Using PBE in ABINIT 10.8.3, runs at several settings of biaxial strain in the (111) plane are made until the density of PbSe (rock salt) lies within 0.008 g/cm³ of 7.978 g/cm³. The setting must be one of -1.5, -1, -0.5 and 0 %, as no other runs are possible.

Starting at 0 %, the result is 7.922 g/cm³. Known from physics: stretching a crystal usually lowers its density. With the current value too low, the search moves to -0.5 % and obtains 7.962 g/cm³. The value moved toward the target without reaching it. Going further, to -1 %, gives 8.003 g/cm³. Conclusion: no setting meets the target. -1 % and -0.5 % are neighbours, and the target of 7.978 g/cm³ falls between their results without either coming within the tolerance. Closest is -0.5 % at 7.962 g/cm³, and linear interpolation puts the target near -0.70 %.